At which biaxial strain in the (11-20) plane does the volume per atom of TiNbCrN3 (P3m1) reach 9.663 Å³, within 0.020 Å³? We answer this with PET-OMat-S calculations in UPET. Only the settings -2, -1, 0, +1 and +2 % are available for runs.

A first run at +1 % returns 9.902 Å³.

It is known that stretching a crystal usually gives it more volume. The value so far is too high, so the next run uses -1 %, with a result of 9.661 Å³.

This falls within the tolerance. The search is complete after two runs.